Question: at which pressure does the volume per atom of LaS (rock salt) reach 25.0 Å³, within 0.1 Å³? Calculations with PET-OMat-S in UPET answer it. The calculations can be done at 0, 1.5, 3, 4.5 and 6 GPa and at no other setting.

At 0 GPa, the first run gives 25.4 Å³. Because pressure lowers the volume per atom and the current value is too high, the next setting to try is 1.5 GPa. This yields 24.9 Å³.

The tolerance is met. The search stops here. By interpolation, the value would be exactly 25.0 Å³ at about 1.20 GPa.